Crystals of two elements: a search by maximum zone-centre phonon frequency without LO shift

Which of 8 crystals of two elements has a maximum zone-centre phonon frequency without LO shift of 271 cm⁻¹, within 9 cm⁻¹? I calculate the maximum zone-centre phonon frequency without LO shift with PBEsol in VASP, one candidate at a time. I list the known mean atomic mass for each candidate here.

```
candidate             mean atomic mass (u)
Li2Se (antifluorite)                  31.0
TiAl3 (Cmmm)                          32.2
NbC (WC type)                         52.5
CoW3 (Fm-3m)                         152.6
CoSb (NiAs type)                      90.3
CuRu5 (P-6m2)                         94.8
Al2Ru (Fddd)                          51.7
BeTe (wurtzite)                       68.3
```

For crystals of two elements, a higher mean atomic mass has mostly gone with a lower maximum zone-centre phonon frequency without LO shift in earlier results, and this guides my choice.

The first candidate is NbC, and its maximum zone-centre phonon frequency without LO shift comes out as 514 cm⁻¹. The result is above the target. I therefore choose CoW3, with a higher mean atomic mass of 152.6 u, and get 200 cm⁻¹. I need a higher value, so I go to a crystal with a lower mean atomic mass. For CuRu5, with 94.8 u, I get 276 cm⁻¹. So this crystal is the one I wanted, and I stop here.